The aim is to find, among 9 crystals of four elements, one with an effective electron mass of 0.096 mₑ (tolerance 0.020 mₑ). Each candidate is calculated in turn with PBE in the unnamed code.

The minimum direct gap of each candidate is known from earlier calculations:

```
candidate            minimum direct gap (eV)
GaCd2CuS4 (I-42m)                        0.5
Ba2ZrTiO6 (P4/mmm)                       2.3
Cu3TeS3Cl (R3m)                          0.9
Ba3Ti2SnO9 (P4/mmm)                      2.0
K2Na2GeSe4 (Fddd)                        1.5
Zn2Al3GaO8 (Cm)                          2.2
LuScAl2O6 (P2_1/c)                       3.0
Ga2P3H3O9 (P6_3/m)                       5.2
ScAlBi2O6 (R3)                           1.9
```

Previous results for crystals of four elements say that a larger minimum direct gap mostly means a larger effective electron mass, at least within this group. The search relies on that.

First candidate: Ba2ZrTiO6, with an effective electron mass of 0.644 mₑ. The result is too high. GaCd2CuS4, whose minimum direct gap is 0.5 eV and so smaller, gives 0.101 mₑ. That is close enough to 0.096 mₑ to be within the tolerance, so this crystal is the one sought.